### Finding the pressure that gives NdFeNi4 (P-6m2) a chosen lattice parameter c

Using PBEsol in VASP 6.6.1, we search for the pressure at which the lattice parameter c of NdFeNi4 (P-6m2) comes to 3.878 Å, allowing a deviation of 0.002 Å. Our calculations admit no settings other than 0, 4, 8 and 12 GPa.

The search opens with a run at 12 GPa. It yields 3.850 Å.

The value so far is too low. Since pressure usually shortens the lattice parameters, the next run moves to 4 GPa, which gives 3.878 Å. The value falls within the tolerance, which concludes the search.